**Locating a prescribed band gap among crystals that contain zinc**

This section reports on a search among 10 crystals that contain zinc for one with a band gap of 1.694 eV, with a tolerance of 0.070 eV. Each candidate is calculated in turn with PBEsol in Quantum ESPRESSO. Earlier calculations provide the mean nearest-neighbour distance for every candidate, as set out in the following table.

| candidate | structure | mean nearest-neighbour distance (Å) |
|---|---|---|
| Na2MgZnAs2 | P-4m2 | 2.75 |
| ZnPb3Se4 | R-3m | 2.91 |
| TiZn3NiSiO8 | R3m | 1.83 |
| MnZn3 | Cu3Au type | 2.64 |
| ZnHF | half-Heusler | 2.11 |
| Zn3Pb3Te5S | P3m1 | 2.73 |
| Zr2ZnPt | P4mm | 2.78 |
| ZnHgAsBr | R3m | 2.53 |
| ZnPd | CsCl type | 2.61 |
| Zn3Br4F2 | I4/mmm | 2.23 |

The choice among the candidates draws on earlier results for crystals that contain zinc, in which those with a larger mean nearest-neighbour distance mostly have a smaller band gap.

1. The first candidate is Na2MgZnAs2, whose band gap comes out as 0.520 eV.
2. Because the result is too low, a candidate with a smaller mean nearest-neighbour distance followed, namely ZnHF with 2.11 Å. The calculated value is 1.907 eV.
3. From a linear estimate through the last two points, a mean nearest-neighbour distance of about 2.21 Å is expected to meet the target. Zn3Br4F2, with 2.23 Å, lies closest, and it gave 1.678 eV.

This identifies the crystal sought, and no further candidates need to be examined.